Using the unnamed code with PBEsol, the c-axis Drude plasma energy is calculated for candidates from 9 crystals of space group P4/nmm that contain tungsten, one at a time, until one reaches 7.35 eV within 0.20 eV. The candidates and their volume per atom, as obtained in earlier calculations, are tabulated below.

| candidate | volume per atom (Å³) |
|---|---|
| TaW | 16.5 |
| TaWGe | 16.2 |
| NbW | 16.5 |
| TiWN | 11.7 |
| TiCuW | 14.3 |
| NbWC | 12.9 |
| ZrWN | 14.2 |
| RuWN | 11.3 |
| VWN | 10.9 |

Earlier results for crystals of space group P4/nmm that contain tungsten show that those with a larger volume per atom mostly have a higher c-axis Drude plasma energy, and this guides the choice of candidates.

1. A first calculation, for ZrWN, returns 3.15 eV.
2. Since the result is below the target, TaW is chosen next for its larger volume per atom of 16.5 Å³. Its result is 7.35 eV.

The result is within tolerance of the target, which identifies this as the crystal sought.